The task is to find, among 11 crystals of space group P4/mmm that contain iodine, one whose density of states near the Fermi level equals 0.138 states/eV per atom to within 0.020 states/eV per atom. Candidates are calculated one after another with r2SCAN, using VASP 6.6.1. Previous calculations have established the volume per atom of all the candidates, which are summarised in the table below.

```
candidate  volume per atom (Å³)
YTi2S4I                    25.8
Cs2TlAuI6                  43.8
MgCuPI                     20.7
ScBi2S4I                   33.6
ScP2S4I                    24.4
ScAs2S4I                   27.3
Cs2InAuI6                  42.0
Cs2AgBiI6                  45.8
ScSb2S4I                   31.7
CsHgIBr2                   38.0
BaNa2IN                    26.9
```

In crystals of space group P4/mmm that contain iodine, as earlier calculations show, a larger volume per atom mostly coincides with a lower density of states near the Fermi level. The search takes this tendency as its guide. The first candidate is ScP2S4I, whose density of states near the Fermi level comes out as 0.269 states/eV per atom. The last result lies above the target, which points to a crystal with a larger volume per atom. ScSb2S4I, at 31.7 Å³, produces 0.208 states/eV per atom. A linear estimate from the last two results gives a volume per atom of about 40.1 Å³. Cs2InAuI6 is nearest among those left. Its volume per atom is 42.0 Å³, and it gives 0.103 states/eV per atom. Linear estimation gives a volume per atom of about 38.6 Å³ for the target. Among the candidates left, CsHgIBr2 lies nearest at 38.0 Å³, and its result is 0.123 states/eV per atom. That matches the target of 0.138 states/eV per atom, so this crystal is the one being looked for.